Finding the biaxial strain in the (001) plane at which MnFeCo3Ni3 (P-4m2) reaches the wanted volume per atom

My goal was a volume per atom of 11.19 Å³ for MnFeCo3Ni3 (P-4m2), within 0.01 Å³, by adjusting the biaxial strain in the (001) plane. I did the calculations in LAMMPS at the MEAM level. The settings available to me are -3, -2, -1 and 0 %, and nothing in between.

The first calculation was at 0 %. It came out at 11.28 Å³. The last result was too high, and since stretching a crystal usually gives it more volume, -1 % was the sensible next setting. That run gave 11.19 Å³. That falls within the tolerance, so I did not need further runs. It took two runs in all.